The search asks which of 11 crystals of space group P-6m2 that contain arsenic has a density of 6.421 g/cm³, within 0.200 g/cm³. The density is calculated with PBE in SIESTA 5.4.2, one candidate at a time.

The known mean atomic masses of the candidates are given in the table that follows.

| candidate | mean atomic mass (u) |
|---|---|
| Hg2AsF | 124 |
| K2Be2SbAs | 49 |
| K2Be2BiAs | 63 |
| K2Be2AsP | 34 |
| Ni2SbAs | 79 |
| AlGaAsN | 46 |
| Cd3BiAs2N | 101 |
| Cd4CuAs3 | 92 |
| Mg4CuAs3 | 48 |
| Zn4CuAs3 | 69 |
| HfGaAs2F | 83 |

Since earlier results for crystals of space group P-6m2 that contain arsenic show that those with a higher mean atomic mass mostly also have a higher density, the mean atomic mass served as a guide in choosing the next candidate. The search begins with AlGaAsN, and the calculation gives 4.372 g/cm³. Being below the target, this calls for a higher mean atomic mass. The next candidate is therefore Zn4CuAs3, whose mean atomic mass of 69 u leads to 6.290 g/cm³. This crystal is the one that was looked for, and the search stopped here.